Looking for the right density among crystals of space group Pmmn

Using PBE in VASP, we look for a crystal with a density of 2.02 g/cm³, within 0.20 g/cm³, among 13 crystals of space group Pmmn. The candidates are calculated one by one.

The following table gives the known mean atomic mass for each candidate.

```
candidate  mean atomic mass (u)
DyMgF                      68.6
Sr2Br                      85.0
Al                         27.0
Sn2PbO3                    82.1
ZnBe3Se                    34.3
SiB                        19.4
SnO                        67.4
Si                         28.1
Si3B                       23.8
CaNiN2                     31.7
Be                          9.0
NaAl                       25.0
KScSe2                     60.5
```

We pick candidates with one trend in mind. In earlier results for crystals of space group Pmmn, a higher mean atomic mass mostly came with a higher density. First we calculate SiB and obtain 2.71 g/cm³. Too high. Next is Be, whose mean atomic mass is lower, at 9.0 u. Its result is 1.90 g/cm³. The result is within the tolerance, and this crystal is the one the search was after.